To find a crystal with a substitution energy of 3.186 eV, within 0.090 eV, among 10 point defects in crystals that contain gallium, we calculate the substitution energy of the candidates one by one, with MACE-MPA-0 in MACE 0.3.16. The table below gives the change in volume per atom of the candidates, as found in earlier calculations.

```
candidate   crystal structure                                                                defect  change in volume (%)
Ga2SbAs                 P-4m2                                            Zn-doped, cell of 32 atoms                 -0.29
GaMo2C               P6_3/mmc                                            Zn-doped, cell of 32 atoms                  0.04
AlGaPN                   P3m1                                             C-doped, cell of 36 atoms                 -0.10
GaIn2SbAs2               P3m1                                            Ge-doped, cell of 36 atoms                  0.74
Nb3Ga                   Pm-3n                                             W-doped, cell of 32 atoms                 -0.39
Ga3As2P                  P3m1  Ge-doped, +0.5% biaxial strain in the (0001) plane, cell of 24 atoms                  0.64
YGa5Co                 P4/mmm                                            Ni-doped, cell of 28 atoms                  0.23
AlGaBi2                    Cm                                             P-doped, cell of 24 atoms                 -3.85
Ta2GaC               P6_3/mmc                                             B-doped, cell of 32 atoms                  0.64
AlGa2N3                  P3m1                                             C-doped, cell of 24 atoms                  0.95
```

In earlier results for point defects in crystals that contain gallium, the change in volume per atom and the substitution energy mostly rise together: a larger change in volume per atom tends to come with a higher substitution energy. This informs which candidate we take. The search begins with B-doped Ta2GaC, whose substitution energy turns out to be 0.151 eV. The value falls short, so we go to C-doped AlGa2N3, whose change in volume per atom of 0.95 % is larger. We obtain 3.174 eV. So this is the crystal in question, and no further candidates need to be checked.